**Looking through crystals that contain tin for the right effective electron mass**

Which of these 15 crystals that contain tin has an effective electron mass of 0.290 mₑ, within 0.030 mₑ? I calculated the effective electron mass one candidate at a time with PBEsol in GPAW. From earlier calculations, the band gap of each candidate is already known:

<table>
<tr><th>candidate</th><th>band gap (eV)</th></tr>
<tr><td>SrCa3Hf2Sn2O12 (P-4)</td><td>4.165</td></tr>
<tr><td>Zr2HfSnO8 (I-42m)</td><td>3.664</td></tr>
<tr><td>Hf3SnO8 (Fmm2)</td><td>3.659</td></tr>
<tr><td>CaTi2SnO6 (Fm-3m)</td><td>1.388</td></tr>
<tr><td>KSn2BiO6 (P4/mmm)</td><td>1.700</td></tr>
<tr><td>Ge3SnO8 (Cmmm)</td><td>1.133</td></tr>
<tr><td>Ti4PdPt3Si2Sn2 (Cmm2)</td><td>0.810</td></tr>
<tr><td>HfSnN2F2 (P-4m2)</td><td>1.570</td></tr>
<tr><td>Cs2HgSnTe4 (I-42m)</td><td>0.587</td></tr>
<tr><td>Si3SnC4 (Pmm2)</td><td>0.835</td></tr>
<tr><td>SnO2 (P2_1/c)</td><td>0.396</td></tr>
<tr><td>Si5Sn3 (P-43m)</td><td>0.433</td></tr>
<tr><td>SnSiO4 (Imm2)</td><td>2.807</td></tr>
<tr><td>ZrTi2SnO8 (Pmm2)</td><td>2.363</td></tr>
<tr><td>SnSiO4 (C2/c)</td><td>2.607</td></tr>
</table>

Earlier results for crystals that contain tin show that those with a larger band gap mostly have a larger effective electron mass as well. That guides which candidate to try.

I started with Hf3SnO8, which gives an effective electron mass of 0.683 mₑ. That's too high, so next is a crystal with a smaller band gap: KSn2BiO6, at 1.700 eV. It gives 0.352 mₑ. The last two results, joined by a straight line, point to a band gap of about 1.333 eV. Among the candidates left, CaTi2SnO6 is nearest, with 1.388 eV, and gives 0.580 mₑ. Against the rule of thumb, CaTi2SnO6 moved away from the target. Band gap is a guide, not the whole story. To lower the result, SnO2 is chosen for its smaller band gap of 0.396 eV. It gives 0.198 mₑ. A straight line through the last two results puts the target at a band gap of about 0.635 eV. Among the remaining candidates, Cs2HgSnTe4 comes nearest, at 0.587 eV. It gives 0.300 mₑ. So this crystal is the one, and no further candidates need checking.